To find which of 9 crystals of space group P3m1 had a density of 5.35 g/cm³ (tolerance 0.10 g/cm³), I calculated the density candidate by candidate using the chgnet package with CHGNet 0.3.0.

For every candidate the mean atomic mass was already available, as listed below.

\begin{tabular}{lr}
\hline
candidate & mean atomic mass (u) \\
\hline
GaInAs2 & 84 \\
ZnGeN2 & 42 \\
GaInN2 & 53 \\
InAlSb2 & 96 \\
MgCo2O3 & 32 \\
GaAl3N4 & 26 \\
Zr3Mn8Si & 62 \\
MgCoO2 & 29 \\
GaInP2 & 62 \\
\hline
\end{tabular}

I relied on a trend seen in earlier results for crystals of space group P3m1: a higher mean atomic mass mostly came with a higher density.

The first candidate was GaInN2, and its density came out as 6.39 g/cm³. Too high, so I moved to a lower mean atomic mass and tried GaAl3N4, whose mean atomic mass is 26 u. The result was 3.94 g/cm³. The last two points, on a straight line, pointed to a mean atomic mass of about 42 u. Among the remaining crystals, ZnGeN2 with 42 u was closest. It gave 5.74 g/cm³. A linear estimate from the previous two results put the target at a mean atomic mass near 39 u. Next was MgCo2O3, whose mean atomic mass of 32 u was the closest left, and it came out at 4.29 g/cm³. After four runs, I stopped the search with nothing found. The target was 5.35 g/cm³. The results and the search rule put the wanted mean atomic mass between 32 u and 42 u, and no candidate left untried had a mean atomic mass there. The nearest we got was ZnGeN2, with 5.74 g/cm³.